### Which strain along [11-20] under uniaxial stress gives HfTeSe (P3m1) the wanted volume per atom

This search looks for the strain along [11-20] under uniaxial stress at which the volume per atom of HfTeSe (P3m1) comes to 26.846 Å³, within 0.020 Å³, using PBE+D3(BJ) in VASP 6.6.1. Only the settings 0, +1, +2 and +3 % are available for runs.

The search begins at +1 %, with a result of 26.536 Å³. The value so far is too low. Since stretching a crystal usually gives it more volume, the search moves to +2 %, which gives 26.701 Å³. A straight line through the last two runs reaches the target at about +2.9 %. The nearest available setting is +3 %, which gives 26.856 Å³. This lies within the tolerance of the target, so the search ends here.